We had 9 crystals of space group R32 and wanted one with a Young's modulus of 157.6 GPa, give or take 4.0 GPa. Each candidate took its own SevenNet-0 calculation in SevenNet, one after the other. The table below gave the mean nearest-neighbour distance for every candidate, taken from earlier calculations.

\begin{tabular}{lr}
\hline
candidate & mean nearest-neighbour distance (Å) \\
\hline
ScGaO3 & 2.017 \\
ZnSiO3 & 1.854 \\
ScInO3 & 2.121 \\
ZnSnO3 & 2.057 \\
Zr3Mn3Bi2 & 2.790 \\
Sc2GaInO6 & 2.060 \\
Ti3Nb3Bi2 & 2.749 \\
WTeO6 & 1.931 \\
Co2NiRh3 & 2.572 \\
\hline
\end{tabular}

We relied on a trend from earlier results for crystals of space group R32: a larger mean nearest-neighbour distance mostly came with a lower Young's modulus. We started with WTeO6, which gave 174.3 GPa. To bring the value down, the next pick had a larger mean nearest-neighbour distance. It was Sc2GaInO6, whose mean nearest-neighbour distance was 2.060 Å, and the result was 164.0 GPa. A straight line through the last two results put the target at a mean nearest-neighbour distance of about 2.140 Å. Of the crystals left, ScInO3 came nearest, with 2.121 Å, and it gave 159.1 GPa. This was the crystal we wanted, so we stopped there.